Among 11 films with (010) faces that contain arsenic, we look for an ionisation energy of 5.17 eV, within 0.04 eV. One candidate at a time, r2SCAN calculations in GPAW give the ionisation energy.

The table below lists the band gap of each candidate from earlier calculations.

| candidate | crystal structure | film | band gap (eV) |
|---|---|---|---|
| AlGaInAs3(010) | Imm2 | 8.2 Å | 1.329 |
| Al4GaSb4As(010) | Cm | 4.3 Å | 1.771 |
| Al4SbAs3(010) | Cm | 4.1 Å | 2.156 |
| B3SbAs2(010) | Imm2 | 20.9 Å | 0.168 |
| Ga3As2P(010) | Imm2 | 11.8 Å | 1.310 |
| ZnSiAsP(010) | Cc | 3.9 Å | 1.534 |
| Al3Sb2As(010) | Imm2 | 12.7 Å | 0.986 |
| GaIn2SbAs2(010) | Imm2 | 12.9 Å | 0.844 |
| In4AsP3(010) | Cm | 10.5 Å | 1.500 |
| Al4As3P(010) | Cm | 4.0 Å | 2.405 |
| AlIn2As3(010) | Imm2 | 12.6 Å | 1.300 |

The choice of candidates follows earlier results for films with (010) faces that contain arsenic, in which those with a larger band gap mostly show a higher ionisation energy. We begin with B3SbAs2(010) and obtain an ionisation energy of 4.83 eV. Since the value is too low, we try GaIn2SbAs2(010), which has a larger band gap (0.844 eV). It gives 4.76 eV. For GaIn2SbAs2(010), the value goes the wrong way, which shows that the band gap is not all that counts. We need a higher result, so we take In4AsP3(010), with a larger band gap of 1.500 eV. The calculation gives 5.44 eV. From the last two points, a straight line gave about 1.240 eV for the band gap at the target. AlIn2As3(010), with 1.300 eV, was nearest among those left and gave 5.20 eV. This crystal meets the target of 5.17 eV, so the search ends after four runs.